At which share of Mo replaced by V does the mean nearest-neighbour distance of Mo (bcc) reach 2.7102 Å, within 0.0070 Å? We answer this with PBEsol calculations in VASP. The calculations can be set up for the following settings and no others: 0, 25, 50, 75 and 100 %.

We start at 100 % and obtain 2.5632 Å. The first result, taken at an end of the range, was too low. This leaves only one direction open. Running with 50 % gives 2.6306 Å. The last step went the right way but not far enough. The next run, at 0 %, gives 2.7127 Å. The deviation from the target of 2.7102 Å is within the tolerance, so no further runs are needed.